We search 11 crystals that contain magnesium for an effective hole mass of 0.665 mₑ, with a tolerance of 0.020 mₑ. Candidates are calculated one by one using GLLB-SC in GPAW. Before the calculations, each structure was relaxed using PBEsol.

Known values of the minimum direct gap from earlier calculations are given for all candidates in the table below.

| candidate | structure | minimum direct gap (eV) |
|---|---|---|
| MgZn2S3 | I-4m2 | 4.33 |
| MgHgS2 | R3m | 1.84 |
| Mg3CdSeS3 | P3m1 | 3.99 |
| CaMgO2 | R-3m | 8.01 |
| MgPbSe2 | R-3m | 1.81 |
| Mg3SbH3 | Pm-3m | 3.94 |
| Mg3SbP | P3m1 | 1.98 |
| Mg2Cd4SeS5 | P3m1 | 2.20 |
| MgZnSe2 | Cm | 3.31 |
| MgZnCd2S4 | P3m1 | 2.96 |
| MgZn3O4 | P3m1 | 3.00 |

The search is guided by earlier results for crystals that contain magnesium: where the minimum direct gap is larger, the effective hole mass is mostly larger too.

First we calculate MgPbSe2: the effective hole mass is 0.310 mₑ. Since the value is below the target, the next choice is Mg3CdSeS3, whose minimum direct gap is larger at 3.99 eV. The result is 0.707 mₑ. A straight line through the last two results puts the target at a minimum direct gap of about 3.76 eV. Of those left, Mg3SbH3 comes nearest (3.94 eV), and it gives 0.678 mₑ. This is the crystal the search was looking for.